Using PBE in CP2K, we calculate the band gap of 15 crystals that contain bismuth one at a time until one lies within 0.090 eV of 2.159 eV. Before the calculations, each structure was relaxed using PBE+D3(BJ). The following table gives the known mean atomic mass for each candidate.

```
candidate    structure  mean atomic mass (u)
NbBiC2             R3m                 81.48
Bi2S2O          P4/nmm                 99.62
YIn2Bi2As        P-6m2                135.24
LuIn2Bi2As       P-6m2                149.58
TaBiSe4             Cm                117.64
VBi2SbI2         P-6m2                140.74
AlPd3Bi2I2       I-4m2                127.25
NbBi2SbI2        P-6m2                147.74
TaBiTe4         Pmn2_1                150.05
YBiTe3             R3m                136.14
Bi2Se2O         P4/nmm                118.38
TaBiF8            Cmmm                 54.19
Ta2BiPS4O4          Cm                 66.17
Nb2BiSbCl16         C2                 54.19
Bi2TeSeO           R3m                128.11
```

Within crystals that contain bismuth, earlier results show that the band gap is mostly smaller when the mean atomic mass is higher. Candidates are chosen with this in mind. We start with VBi2SbI2 and obtain a band gap of 0.000 eV. Since the value is below the target, the next choice is Ta2BiPS4O4, whose mean atomic mass is lower at 66.17 u. The result is 2.146 eV. The search ends with this crystal, which meets the target after two runs.